Here we search for the biaxial strain in the (0001) plane that gives WTeSe (P-6m2) an in-plane stress of 1.904 GPa, within 0.200 GPa. Each run is a calculation with rev-vdW-DF2 in VASP 6.6.1. One practical point before we go on: calculations can be done only at -1, -0.5, +0.5 and +1 %.

We start at −1 % and get −1.967 GPa. The current result is too low. We can use what we know, namely that more stretching needs more tensile stress, to pick +0.5 % as the next setting. It gives 0.925 GPa. Following a straight line through the last two runs, the target should be at about +1.01 %. So we try +1 %, the nearest available setting, and get 1.815 GPa. This result is within the tolerance, and we are done after three runs.

For an overview, the following table collects all the runs in the order they were carried out.

<table>
<tr><th>strain (%)</th><th>in-plane stress (GPa)</th></tr>
<tr><td>−1</td><td>−1.967</td></tr>
<tr><td>0.5</td><td>0.925</td></tr>
<tr><td>1</td><td>1.815</td></tr>
</table>